**Search over pressure for a target maximum zone-centre phonon frequency without LO shift of CuPd (CsCl type)**

For CuPd (CsCl type), I searched for the pressure that brings the maximum zone-centre phonon frequency without LO shift to 255.2 cm⁻¹ ± 2.0 cm⁻¹. All runs used LDA in GPAW 26.7.0. My runs are restricted to a fixed set of settings, namely 0, 4, 8, 12 and 16 GPa.

I began with a run at 0 GPa, which gave 228.9 cm⁻¹.

I started at the end of the available range and got a value that was too low. That leaves only the settings on one side, and I continued with 8 GPa, which gave 247.6 cm⁻¹.

The linear estimate from the two latest runs is 11.3 GPa. Taking the nearest setting, 12 GPa, I obtained 256.0 cm⁻¹.

The result lies within the tolerance of the target, so no further runs are needed.